### Identifying a candidate with the required band gap among crystals that contain indium

Which of 12 crystals that contain indium has a band gap of 0.43 eV, within 0.07 eV? To answer this, candidates are calculated one after another using r2SCAN in VASP.

The mean nearest-neighbour distance of each candidate is known from earlier calculations and is listed below.

| candidate | mean nearest-neighbour distance (Å) |
|---|---|
| AlInO2 (R-3m) | 2.1430 |
| AlIn2AsP2 (Imm2) | 2.4438 |
| InCuSe2 (I4_1/amd) | 2.6725 |
| GaInN2 (Pmn2_1) | 1.9955 |
| In3Ag (P4/mmm) | 3.0737 |
| Al3GaIn6P10 (C2) | 2.4642 |
| In5Sb2As3 (C2) | 2.6870 |
| Al2In2Sb3As (Pmm2) | 2.6583 |
| Sr2TaInO6 (Fm-3m) | 2.1731 |
| In12FeOs3 (Amm2) | 2.6508 |
| InAgAu2 (Amm2) | 2.8968 |
| Sc2GaInN4 (P4mm) | 2.1658 |

The choice is guided by earlier results for crystals that contain indium, in which a larger mean nearest-neighbour distance usually accompanies a smaller band gap.

The search starts with Al3GaIn6P10, which gives 1.66 eV.

Since the result is above the target, In5Sb2As3 is chosen next for its larger mean nearest-neighbour distance of 2.6870 Å. Its result is 0.00 eV.

Drawing a straight line through the two latest results gives a mean nearest-neighbour distance of about 2.6293 Å. In12FeOs3, with 2.6508 Å, is the nearest of those remaining and gives 0.46 eV.

With this the search is complete after three runs: this is the crystal required.